At which thickness of a film with (11-20) faces does the electron affinity of MgZnSe2 (P3m1) come to 3.05 eV, within 0.01 eV? Calculations with HSE06@PBE, run in GPAW 26.7.0, are used to settle this. Structural relaxation was carried out earlier with PBEsol, and the relaxed structures served as input for these calculations. Calculations are limited to a fixed set of settings, namely 4.1, 6.1, 8.2 and 10.2 Å.

At 6.1 Å, the starting point, the result is 3.15 eV. Because the result is too high and one run cannot tell which way to go, 8.2 Å is tried as a second setting, giving 3.32 eV.

Reversing the direction of the previous step, which proved wrong, the run at 4.1 Å yields 3.05 eV. Since the result falls inside the tolerance, the search is complete after three runs.